# Germanium-doped crystals that contain oxygen screened for a target substitution energy

This memo describes a search among 11 germanium-doped crystals that contain oxygen for a crystal whose substitution energy is 0.8 eV, within 0.2 eV. Each candidate is calculated in turn with r2SCAN in the unnamed code.

Previous calculations provide the change in volume per atom for all candidates, summarised here.

| candidate | crystal structure | defect | change in volume (%) |
|---|---|---|---|
| Ba3SnO | Pm-3m | Ge-doped, cell of 35 atoms | -0.684 |
| Ti3PbO7 | P2_1/m | Ge-doped, cell of 44 atoms | -0.997 |
| CaO | rock salt | Ge-doped, cell of 54 atoms | 3.514 |
| AlGaO3 | R32 | Ge-doped, cell of 40 atoms | 2.063 |
| ZrHfSi2O8 | I-4m2 | Ge-doped, cell of 48 atoms | 0.948 |
| Al2CuO4 | spinel | Ge-doped, cell of 28 atoms | 2.091 |
| Al3GaO6 | R3 | Ge-doped, cell of 40 atoms | 1.122 |
| V2O5 | Pmmn | Ge-doped, cell of 28 atoms | -0.301 |
| BiVO4 | I4_1/a | Ge-doped, cell of 24 atoms | -0.710 |
| SrSnO3 | Imma | Ge-doped, cell of 30 atoms | -2.737 |
| MgSiO3 | C2/c | Ge-doped, cell of 60 atoms | 0.693 |

In earlier results for germanium-doped crystals that contain oxygen, the change in volume per atom and the substitution energy mostly rise together, so that a larger change in volume per atom tends to mean a higher substitution energy. The candidates are picked with this in mind.

First, Ge-doped SrSnO3 is calculated, giving 0.4 eV.

That is too low. A candidate with a larger change in volume per atom is needed, so Ge-doped Ti3PbO7 (-0.997 %) comes next and gives 0.8 eV.

With this result, the search for a crystal near 0.8 eV is complete.